This search concerns 11 crystals that contain sulfur, of which one with a mean nearest-neighbour distance within 0.0200 Å of 2.3706 Å is to be found. Each candidate is evaluated separately in UPET with PET-OMAD-S. The mean atomic mass is known for all candidates, as shown in the table.

| candidate | mean atomic mass (u) |
|---|---|
| Zn5CdTe3S3 (P3m1) | 76.5 |
| Zn5TeSeS3 (C222_1) | 63.0 |
| CaMgW2S8 (I-4) | 57.4 |
| SnS (rock salt) | 75.4 |
| CdCu4S5 (R3m) | 52.7 |
| PtSnS4 (P2/m) | 73.7 |
| MgGeS3 (R-3) | 38.6 |
| In2HgS4 (spinel) | 79.8 |
| ZnHgSiS4 (I-4) | 60.3 |
| Zn3CdSe2S2 (P3m1) | 66.3 |
| Cd4TeS3 (R-3m) | 84.2 |

In earlier results for crystals that contain sulfur, the mean atomic mass and the mean nearest-neighbour distance mostly rise together: a higher mean atomic mass goes with a larger mean nearest-neighbour distance. This trend is used in selecting the next candidate.

Starting with Zn3CdSe2S2, a value of 2.4003 Å was obtained.

Since the value was above the target, Zn5TeSeS3 was tried next, with a lower mean atomic mass of 63.0 u. The result was 2.3810 Å.

The value falls within the tolerance, so the search was stopped at this crystal.